# Search over pressure for a chosen volume per atom of Cd3Te2Se (P3m1)

The question is which pressure brings the volume per atom of Cd3Te2Se (P3m1) to 29.52 Å³, within 0.20 Å³. Each run uses PET-MAD-S 1.6 in UPET. The search is limited to runs at 0, 1.5, 3, 4.5 and 6 GPa.

The search starts at 1.5 GPa and gets 31.95 Å³. The current value is too high. As pressure lowers the volume per atom, the search steps to 3 GPa and obtains 31.01 Å³. The last two runs, joined by a straight line, point to about 5.4 GPa. 6 GPa is the closest available and gives 29.50 Å³. That is close enough to 29.52 Å³, within tolerance, so no further run is made.